Target: an ionisation energy of 4.452 eV ± 0.040 eV. Candidates: 9 films with (100) faces that contain phosphorus. Method: PBEsol, VASP 6.6.1, one candidate per run.

Values of band gap from earlier calculations are given for all candidates in the table below.

```json
[
  {"candidate": "Ga5As2P3(100)", "crystal structure": "C2", "film": "13.1 Å", "band gap (eV)": 0.919},
  {"candidate": "In3SbP2(100)", "crystal structure": "I-4m2", "film": "8.6 Å", "band gap (eV)": 0.680},
  {"candidate": "In4AsPN2(100)", "crystal structure": "–", "film": "8 Å, As at the surface", "band gap (eV)": 0.889},
  {"candidate": "LiZnPS4(100)", "crystal structure": "I-4", "film": "5.7 Å", "band gap (eV)": 2.665},
  {"candidate": "In5As4P(100)", "crystal structure": "I-4", "film": "19.1 Å", "band gap (eV)": 0.564},
  {"candidate": "Li3PS4(100)", "crystal structure": "I-42m", "film": "5.5 Å", "band gap (eV)": 2.683},
  {"candidate": "AlIn2SbP2(100)", "crystal structure": "Imm2", "film": "4.2 Å", "band gap (eV)": 1.369},
  {"candidate": "In2PN(100)", "crystal structure": "Pmn2_1", "film": "3.8 Å", "band gap (eV)": 1.539},
  {"candidate": "In5SbAs2P2(100)", "crystal structure": "I-4m2", "film": "4.3 Å", "band gap (eV)": 1.079}
]
```

Earlier work on films with (100) faces that contain phosphorus shows that a larger band gap is mostly found together with a higher ionisation energy, and this is used to direct the search.

In4AsPN2(100) is calculated first, giving an ionisation energy of 5.210 eV.

Above target. Next: In5As4P(100), smaller band gap (0.564 eV). Result: 4.425 eV.

That identifies the crystal in question, and the search stops here.